# Tuning the volume per atom of In3Sb2As (Cmc2_1) by share of Sb replaced by P

The question for In3Sb2As (Cmc2_1) is which share of Sb replaced by P puts its volume per atom at 22.992 Å³, allowing 0.300 Å³ either way. We find out with PET-OMat-S calculations in UPET. Only the settings 0, 25, 50, 75 and 100 % were available for the calculations.

The search begins at 25 %, with a result of 26.907 Å³. That is too high, and one run does not tell us which way to go, so a second run follows at 0 %. It gives 28.163 Å³. Since the result moved away from the target, we try the other side at 75 %. The result is 24.597 Å³. We are closer, but not there yet, so we continue in the same direction to 100 %, which gives 22.995 Å³. Since the result now agrees with the target within the tolerance, no further runs are needed.